Which of 10 crystals of three elements has a minimum direct gap of 2.3 eV, within 0.1 eV? To answer this, the minimum direct gap was calculated one candidate at a time using LAK in VASP 6.6.1. Before these calculations, the structures of the crystals had been relaxed with a different method, PBE. The table below lists the known mean atomic mass of all the candidates.

```
candidate	structure	mean atomic mass (u)
La4Y2O9	C2/m	58
SiGeO4	Pmma	27
HgAs2O6	P-31m	50
LuGaO3	I4/mcm	59
Lu2ZnS4	spinel	78
TaBiO4	Cmmm	76
AlGaO3	R3	29
Si3SnO8	C2/m	28
MgCdS2	P3m1	50
MgZnSe2	P3m1	62
```

Earlier results for crystals of three elements show that those with a higher mean atomic mass mostly have a smaller minimum direct gap, and this trend was used to guide the choice of candidates.

The first calculation was done for Lu2ZnS4, and the result is 1.6 eV. This is too low, so the next candidate should have a lower mean atomic mass: MgZnSe2, with a mean atomic mass of 62 u, which gives 2.5 eV. Since the result is too high, I chose a crystal with a higher mean atomic mass next, namely TaBiO4 (76 u), and it gives 2.3 eV. That is within the tolerance, which identifies this crystal as the one being searched for.